## Band gap of CdS (zinc blende) as a function of pressure

For CdS (zinc blende), the pressure is to be found at which the band gap equals 1.060 eV to within 0.010 eV. The question is answered by calculations with PBEsol, using Elk 10.4.9. No settings other than 0, 2, 4 and 8 GPa were considered in the calculations.

The value obtained in the first run, at 4 GPa, is 1.110 eV. This is too high, and the direction cannot be told from one run, so a second run is made at 0 GPa, giving 0.995 eV. A linear estimate through the last two results gives about 2.3 GPa. The closest available setting, 2 GPa, is used next and yields 1.058 eV. This value lies within the tolerance, so the search was concluded after three runs.